Which of 9 crystals of space group Fm-3m has a Fermi velocity of 6.035 ×10⁵ m/s, within 0.300 ×10⁵ m/s? We calculate the Fermi velocity candidate by candidate with PBEsol in FLEUR MaX-R8.1. The crystal structures stem from an earlier relaxation with r2SCAN.

The following table gives the known mean atomic mass of each candidate:

| candidate | mean atomic mass (u) |
|---|---|
| SrMg3 | 40.1 |
| W3Mo | 161.9 |
| YMg3 | 40.5 |
| Ta3W | 181.7 |
| LaMg3 | 53.0 |
| Au3Sn | 177.4 |
| InAu3 | 176.4 |
| Au3Si | 154.7 |
| TaMo3 | 117.2 |

Among crystals of space group Fm-3m, a higher mean atomic mass mostly goes with a higher Fermi velocity, according to earlier results. We use this to pick the next candidate.

Candidate one is Au3Si, which yields 11.597 ×10⁵ m/s. To lower the result, we pick YMg3, whose mean atomic mass is lower at 40.5 u. The calculation gives 6.200 ×10⁵ m/s. This crystal matches the target of 6.035 ×10⁵ m/s, and the search stops after two runs.